Task: find the pressure that gave AlFeO3 (R32) a density of 4.865 g/cm³, to within 0.006 g/cm³. The calculations were done with PBEsol in VASP. Only 0, 2, 4 and 6 GPa were open to calculation, so the answer had to be chosen from among these values.

The search started with a run at 0 GPa, which gave 4.735 g/cm³. The result so far was too low. Since pressure raises the density, the next run used 2 GPa, which gave 4.779 g/cm³. According to a straight line through the two latest points, the target lay near 5.9 GPa. A run at 6 GPa, as close to this as possible, gave 4.865 g/cm³. This fell within the tolerance, so the search was complete after three runs.